# Finding the share of In replaced by Ti that gives In2O3 (R-3c) the wanted density

This page tracks a search: what share of In replaced by Ti brings the density of In2O3 (R-3c) to 6.3 g/cm³, to within 0.1 g/cm³? The calculations use SevenNet-0 in SevenNet. Only 0, 25, 50, 75 and 100 % are available as settings for the runs.

We start at 100 % and get 4.5 g/cm³. Our first run sits at an extreme setting, and its value comes out too low. Only settings on one side remain, so we try 50 % next, which gives 5.9 g/cm³.

A straight line through the last two points meets the target at roughly 36 %. At 25 %, the nearest setting, we get 6.4 g/cm³. With this result inside the tolerance, the search is complete.

The table gives the full list of runs in the order in which they were made.

```
share replaced (%),density (g/cm³)
100,4.5
50,5.9
25,6.4
```